## Selecting from crystals that contain hafnium by density

The target is a density of 8.89 g/cm³, within 0.20 g/cm³, among 10 crystals that contain hafnium. Each candidate is calculated separately with SevenNet-0 in SevenNet. The table lists the known mean atomic mass of every candidate.

```
candidate,structure,mean atomic mass (u)
HfPbO3,P6_3/mmc,86.74
BaSrHf2O6,Amm2,67.79
HfPb4O6,R-3c,100.30
Hf2TiN2O,I4/mmm,74.81
BaSrHfTiO6,Amm2,54.73
HfCo2Si2,I4/mmm,70.51
HfZn4SiO8,I-4,42.58
CaZrHfPbO6,F-43m,61.30
HfTi3O8,I-42m,37.51
HfZnN2,P3m1,67.97
```

In earlier results for crystals that contain hafnium, mean atomic mass and density mostly rise together, a higher mean atomic mass coming with a higher density. The next candidate is chosen accordingly. The first candidate is CaZrHfPbO6, with a density of 7.08 g/cm³. Too low. Moving to a higher mean atomic mass, the next candidate is Hf2TiN2O (74.81 u), which yields 11.08 g/cm³. By a straight line through the last two points, the target lies at a mean atomic mass near 67.41 u. The closest candidate left, BaSrHf2O6 at 67.79 u, yields 7.76 g/cm³. The last two results, joined by a straight line, suggest a mean atomic mass of about 70.18 u. Among the rest, HfCo2Si2 (70.51 u) is nearest. It gives 8.75 g/cm³. HfCo2Si2 meets the target with 8.75 g/cm³, after four runs.